For Ru (hcp), we search for the pressure that gives a Fermi velocity of 7.027 ×10⁵ m/s, within 0.010 ×10⁵ m/s, using PBEsol as implemented in SIESTA. We compute this quantity only at 0, 2.5, 5, 7.5 and 10 GPa.

Starting at 0 GPa, we obtain a value of 6.972 ×10⁵ m/s. The search starts at one end of the range, where the value turns out too low. The remaining settings all lie on one side, and the run with 2.5 GPa returns 7.033 ×10⁵ m/s. With this value inside the tolerance around the target of 7.027 ×10⁵ m/s, the search concludes.